Calculations with PBEsol in the unnamed code were used to find the biaxial strain in the (0001) plane at which HfCu2P2 (P-3m1) attains a minimum optical phonon frequency of 122.81 cm⁻¹, within 0.40 cm⁻¹. Results can be obtained at -1.5, -1, -0.5 and 0 %, and at no other settings.

A first run was made at −0.5 % and gave 117.12 cm⁻¹. As the value was too low and the direction of change was not yet known, a second run was made at 0 %. It gave 114.29 cm⁻¹. A linear estimate from the last two runs places the target near −1.51 %. The run was made at −1.5 %, the closest setting available, and gave 122.84 cm⁻¹. The value agrees with the target of 122.81 cm⁻¹ within the tolerance, and the search was therefore stopped after three runs.